This search looked for the biaxial strain in the (010) plane that gave SiGeO4 (C2) a minimum direct gap of 3.51 eV, within 0.02 eV. The minimum direct gap was calculated with PBE, using VASP. Calculations could be done only for the settings 0, +1, +2 and +3 %, and no values between or beyond these were available.

The first setting tried was 0 %, and the result was 3.92 eV. Since the first run had been at the end of the available settings and its value was too high, the remaining candidates all lay on one side. Running +1 % next gave 3.79 eV. A straight line through the last two runs reached the target at about +3.2 %. The nearest available setting was +3 %, which gave 3.51 eV. Since this lay within the tolerance, no further runs were needed, and three runs had been made in total.